### Finding the biaxial strain in the (001) plane that gave ZrHf2Ti2N5 (Imm2) a set density

Calculations with PBEsol in VASP were used to find the biaxial strain in the (001) plane that brought the density of ZrHf2Ti2N5 (Imm2) to 9.405 g/cm³, within 0.020 g/cm³. The runs were limited to 0, +1, +2 and +3 %. No other settings were possible.

Run 1 was made at 0 % and gave 9.540 g/cm³. Result too high. Because stretching a crystal usually lowers its density, the search moved to +1 %, which returned 9.415 g/cm³. The search ended here, since the result was inside the tolerance. Total: two runs.